**Setting the thickness of a film with (10-10) faces to reach a chosen ionisation energy in AlP (wurtzite)**

The aim is to find the thickness of a film with (10-10) faces that gives AlP (wurtzite) an ionisation energy of 5.694 eV, to within 0.003 eV. We run calculations with PBEsol in Quantum ESPRESSO to find it. The runs are limited to 6.7, 10, 13.4 and 16.7 Å.

We begin with a run at 6.7 Å. It gives 5.774 eV. The search started at one end of the range, and the result was too high. That leaves only the settings on one side. I chose 10 Å for the next run. The result was 5.720 eV. The last step helped, but it was too small. The next run is at 16.7 Å, further on. It gives 5.694 eV. That is close enough to the target of 5.694 eV. The search stops here.

All the runs described above are listed here in order.

```
thickness (Å)  ionisation energy (eV)
6.7                             5.774
10                              5.720
16.7                            5.694
```